The aim is to find a crystal among 13 crystals of space group C2/m whose minimum direct gap is 1.737 eV, accurate to 0.200 eV. Candidates are run one at a time with LDA in GPAW 26.7.0. We already have the mean nearest-neighbour distances of all the candidates from earlier work:

```
candidate,mean nearest-neighbour distance (Å)
Y2Si2O7,1.738
SiGe,2.361
GaSe,2.426
Al2O3,1.783
Ba4TiSnO8,2.178
Ba4ZrSnO8,2.214
Ba4HfSnO8,2.212
SiSn,2.455
TiO2,1.839
ScGa2In3N6,2.174
Ge3SnO8,1.895
Hf2SiGeO8,1.861
Y6ScInN8,2.343
```

For crystals of space group C2/m, previous results suggest that the minimum direct gap is usually smaller when the mean nearest-neighbour distance is larger. This steers the search.

The first candidate is GaSe, and its minimum direct gap comes out as 1.055 eV. Since the value is too low, a crystal with a smaller mean nearest-neighbour distance comes next. That is Y6ScInN8, at 2.343 Å, and it yields 0.649 eV. Against the rule of thumb, Y6ScInN8 ends up further from the target. The mean nearest-neighbour distance is therefore only part of the picture, and the search continues. Since the value is too low, a crystal with a smaller mean nearest-neighbour distance comes next. That is ScGa2In3N6, at 2.174 Å, and it yields 1.656 eV. This is the crystal we were looking for, so the search ends here.